Searching crystals of space group C2/m for a chosen density

Among 11 crystals of space group C2/m, we search for one whose density equals 9.0 g/cm³ to within 0.2 g/cm³. Each candidate is calculated in turn with r2SCAN in VASP. We start from the mean atomic mass of the candidates, which is known and listed here.

| candidate | mean atomic mass (u) |
|---|---|
| TiGa6W | 81.26 |
| In4SiO8 | 47.34 |
| Ta5NbRu6 | 133.67 |
| SrCaCd4As4 | 87.70 |
| Hg4Te2SeS | 146.07 |
| Ni3Sn2Sb2 | 93.86 |
| Cd4PbSe5 | 105.17 |
| Au3BiS4 | 116.02 |
| Ge4TeSeS2 | 70.15 |
| TaAsP | 95.62 |
| LaAl2Cu3O6 | 39.96 |

Within crystals of space group C2/m, earlier results link a higher mean atomic mass to a higher density in most cases, which offers a guide for the search.

1. For Ta5NbRu6, the first candidate, the calculated density is 14.0 g/cm³.
2. As the value is too high, the next candidate should have a lower mean atomic mass. For TiGa6W, with 81.26 u, the calculation gives 9.0 g/cm³.

The search thus ends with this crystal, which matches the target of 9.0 g/cm³ within the tolerance. In total it took two runs.